The question here is which biaxial strain in the (0001) plane brings the volume per atom of SrMgSe2 (R-3m) to 24.096 Å³, within 0.050 Å³. We answer it with PBEsol calculations in Quantum ESPRESSO. The possible settings are -2.25, -1.5, -0.75 and 0 %. Runs at other values are not an option.

At 0 %, the first calculation comes out at 24.709 Å³. The value so far is too high. Since stretching a crystal usually gives it more volume, the next setting to try is -0.75 %, which gives 24.477 Å³. Drawing a straight line through the last two results puts the target near -1.98 %. We take -2.25 %, the closest setting on offer, and get 24.008 Å³. Since the runs at -2.25 % and -0.75 % bracket the target, we try -1.5 %, which lies between them, and get 24.243 Å³. The target of 24.096 Å³ turns out to lie in a gap between two neighbouring settings, -2.25 % and -1.5 %. Neither result is within the tolerance, so no setting qualifies. The closer one is -2.25 %, with 24.008 Å³, and a straight-line estimate between them places the target at about -1.97 %.

The table below lists every run described above, in the order in which they were made.

```
strain (%)  volume per atom (Å³)
0                         24.709
-0.75                     24.477
-2.25                     24.008
-1.5                      24.243
```